### Search over share of Pt replaced by Pd for a specified lattice parameter b of PtGe (Pnma)

The task is to find the share of Pt replaced by Pd at which the lattice parameter b of PtGe (Pnma) reaches 3.67 Å, to within 0.01 Å. Calculations with PBEsol in VASP are used to answer it. For this study, calculations are possible at 0, 25, 50, 75 and 100 % and at no other setting.

The initial run was made at 50 % and gave 3.64 Å. That is too low. To establish the direction, a second run at 0 % was made, giving 3.70 Å. On a linear estimate the target lies at roughly 25 %, so the next run was at 25 %. It gives 3.67 Å. This meets the target of 3.67 Å within tolerance. The search is complete after three runs.